### Finding a target elastic constant C33 among crystals with the hcp structure

This section records a search among 14 crystals with the hcp structure for one with an elastic constant C33 of 203.4 GPa, within 20.0 GPa. Each candidate was calculated in turn with PET-OMat-S in UPET. For each candidate, the volume per atom is already known from earlier calculations. I collect these values in the following table.

| candidate | volume per atom (Å³) |
|---|---|
| Tl | 31.53 |
| Al | 16.51 |
| Ti | 17.33 |
| Y | 32.85 |
| Hf | 22.41 |
| Pt | 15.73 |
| Sc | 24.67 |
| Os | 14.36 |
| Cu | 11.81 |
| Ir | 14.56 |
| Au | 17.98 |
| Ni | 10.81 |
| Re | 15.04 |
| Ag | 17.85 |

I relied on a trend seen in earlier results for crystals with the hcp structure: where the volume per atom is larger, the elastic constant C33 mostly falls.

I started with Ni, which gives 361.3 GPa. The result lies above the target, so the next candidate was Pt, with a larger volume per atom of 15.73 Å³. Its result is 329.0 GPa. That is too high, so I turned next to a crystal with a larger volume per atom: Ag, whose volume per atom is 17.85 Å³. It gives 138.6 GPa. The linear estimate from the last two results is a volume per atom of about 17.13 Å³. Among the remaining crystals, Ti with 17.33 Å³ is nearest, and its result is 200.5 GPa. This crystal meets the target of 203.4 GPa, and I ended the search here.